# A screen of crystals that contain oxygen by minimum direct gap

Which of 10 crystals that contain oxygen reaches a minimum direct gap of 3.335 eV, to within 0.200 eV? Candidates are calculated in turn with M11-L in VASP 6.6.1. Geometries come from a separate, earlier relaxation with r2SCAN. For all candidates, the mean atomic mass is available beforehand:

```
candidate  structure  mean atomic mass (u)
CsKNb2O6         R3m                  45.4
KNaNb2O6         R3m                  34.4
AlCuO2      P6_3/mmc                  30.6
RbKNb2O6         R3m                  40.6
CaO        rock salt                  28.0
KLiNb2O6         R3m                  32.8
LaBiO4          C2/c                  68.6
MgO        rock salt                  20.2
ZrSiO4      I4_1/amd                  30.6
YBiO4           C2/c                  60.3
```

The choice is guided by earlier results for crystals that contain oxygen: in these, a higher mean atomic mass mostly comes with a smaller minimum direct gap.

1. Calculation starts with MgO, whose minimum direct gap comes out at 5.643 eV.
2. The next candidate, CsKNb2O6, has a higher mean atomic mass of 45.4 u, chosen because the last result was too high. Its result is 3.207 eV.

This crystal is the one sought, which ends the search after two runs.